We wanted to find the biaxial strain in the (001) plane at which the minimum direct gap of AlCuSiSe4 (I-4) came to 2.107 eV, within 0.004 eV, and answered this with rSCAN calculations in GPAW. The calculations started from structures that had been relaxed with PBE. The available settings were -3, -1.5, 0, +1.5 and +3 %, and no calculations were made between or beyond them.

At 0 %, the first calculation gave 2.055 eV.

As the first value was too low and its trend unknown, a second run was made at −1.5 %, which gave 2.105 eV.

The result was close enough to 2.107 eV, within the tolerance, and the search stopped here.